Sought: the share of Ge replaced by C that gives Si3Ge (P-4m2) a mean nearest-neighbour distance of 2.231 Å, within 0.020 Å. All runs were made with PET-MAD-S 1.6 in UPET. No settings other than 0, 25, 50, 75 and 100 % were considered in the calculations.

A first run is made at 75 %. It gives 2.079 Å. This is too low, and the direction cannot be told from one run, so a second run is made at 25 %, giving 2.233 Å. The target 2.231 Å is thereby reached within the tolerance, and no further runs were made. From an interpolation between the runs, exactly 2.231 Å is expected at about 25.6 %.